The goal is a lattice parameter a of 6.029 Å for ZnTe (zinc blende), give or take 0.007 Å. The question is what pressure gets there. We use PBEsol calculations in VASP to find out. Runs were possible at a fixed set of settings only. These were 0, 1, 2, 3 and 4 GPa.

The first run is at 3 GPa. It gives 5.964 Å. The search tries 1 GPa next and gets 6.031 Å. The reason for this choice is simple. The value was too low, and pressure usually shortens the lattice parameters. The value is within the tolerance. No further runs are needed.